One of 10 crystals of space group R-3m that contain nitrogen is wanted whose effective electron mass is 0.28 mₑ within 0.01 mₑ. The effective electron mass comes from PBE runs in CP2K, one crystal per run.

Table: minimum direct gap of each candidate, from earlier calculations.

\begin{tabular}{lr}
\hline
candidate & minimum direct gap (eV) \\
\hline
YSc2In2N5 & 1.824 \\
SnCN2 & 1.726 \\
HfSi5N8 & 1.901 \\
Y6ScInN8 & 0.895 \\
Sc5Ga2N7 & 1.360 \\
Y2ScAlN4 & 1.300 \\
Y2ScInN4 & 1.519 \\
Sc3InN4 & 1.654 \\
Y2ScGaN4 & 1.448 \\
Li4NCl & 1.880 \\
\hline
\end{tabular}

Among crystals of space group R-3m that contain nitrogen, a larger minimum direct gap has mostly gone with a larger effective electron mass in earlier results, and the search uses this.

First run: SnCN2, giving 0.50 mₑ. The result is above the target. We move to a smaller minimum direct gap and take Y6ScInN8 (0.895 eV), which gives 0.29 mₑ. The crystal fits the target 0.28 mₑ. The search is finished.